Using GPAW 26.7.0 with PBEsol, we search for the biaxial strain in the (0001) plane that brings the volume per atom of AlIn7Sb5P3 (P3m1) to 30.4 Å³ within 0.1 Å³. Runs can be carried out only at 0, +0.8, +1.6 and +2.4 %, with no intermediate settings.

Starting from +2.4 %, the calculation gives 31.1 Å³. +1.6 % is chosen next because the value is too high and stretching a crystal usually gives it more volume. This run gives 30.7 Å³. Drawing a straight line through the last two results points to about +1.00 %. The run at +0.8 %, closest to this, gives 30.4 Å³. No further adjustment is required, as this result meets the tolerance.